The task is to find the strain along [111] under uniaxial stress that brings the volume per atom of LiH (rock salt) to 7.492 Å³. A deviation of up to 0.020 Å³ is accepted. We use PET-MAD-S 1.6+D3(BJ) in UPET. We can compute results at -2, -1, 0, +1 and +2 %, and at no other setting.

At 0 %, the first run yields 7.643 Å³. The current result is too high. Because stretching a crystal usually gives it more volume, the search turned to −2 %, which gave 7.488 Å³. This meets the target of 7.492 Å³ within the tolerance. The search ends after two runs.